## Target volume per atom for Sc2O3 (R3m): search over the strain along [11-20] under uniaxial stress

Calculations with PBE in VASP 6.6.1 are used to find at which strain along [11-20] under uniaxial stress the volume per atom of Sc2O3 (R3m) comes to 12.522 Å³, within 0.006 Å³. The available settings are -2.4, -1.2, 0, +1.2 and +2.4 %. No other settings can be run.

The first run, at +2.4 %, gives 12.616 Å³. So far the value is too high. We know that stretching a crystal usually gives it more volume. The search therefore moves to +1.2 % and obtains 12.587 Å³. A straight line through the last two runs reaches the target at about -1.5 %. The nearest available setting is -1.2 %. It gives 12.523 Å³. That is close enough to 12.522 Å³. No further runs are needed.